Our aim was to tune the biaxial strain in the (001) plane until the density of HfTiO4 (C2/m) came within 0.010 g/cm³ of 6.108 g/cm³. All runs were done in MACE with MACE-MPA-0. Our choice was restricted to the settings we could actually run, which were -2.4, -1.2, 0, +1.2 and +2.4 %.

At 0 %, the result is 6.183 g/cm³.

Our current value is too high. From physics we expect that stretching a crystal usually lowers its density. Following that, we chose +1.2 %, and it gave 6.111 g/cm³.

This is close enough to 6.108 g/cm³, and we are done after two runs.